This search finds the pressure that brings the lattice parameter a of Sr3HfTi2O9 (P4/mmm) to 4.009 Å, with a tolerance of 0.006 Å. All runs were done with PBE in the unnamed code. Keep in mind that the calculations are available at 0, 4, 8, 12 and 16 GPa and at no other settings.

At 0 GPa, the result is 4.028 Å. At this point the result is too high. It is known that pressure usually shortens the lattice parameters. Following that, the next run uses 8 GPa, and the value there is 3.968 Å. From a linear estimate through the last two points, the target should be reached at roughly 2.5 GPa. Running at the nearest setting, 4 GPa, gives 3.996 Å. Between the neighbouring settings 0 GPa and 4 GPa the result passes through the target of 4.009 Å, but neither setting lands inside the tolerance. The best available is 4 GPa, giving 3.996 Å. A straight-line estimate places the crossing near 2.4 GPa.